The question addressed by these PBE+D3(BJ) calculations in the unnamed plane-wave code is at which biaxial strain in the (010) plane the volume per atom of Ta2NiS5 (Cmcm) equals 18.982 Å³, within a tolerance of 0.030 Å³. Runs can be performed at -0.5, 0, +0.5 and +1 %, and at no settings in between.

Starting from 0 %, the first result is 18.928 Å³. At this point the result is too low. It is known that stretching a crystal usually gives it more volume. This points the search toward +0.5 %, where the value is 19.057 Å³. Both neighbouring settings, 0 % and +0.5 %, miss the tolerance, although the target of 18.982 Å³ lies between their results. The search therefore reports 0 % as the closest, with 18.928 Å³. Interpolating linearly between the two results gives an estimate of about +0.21 %.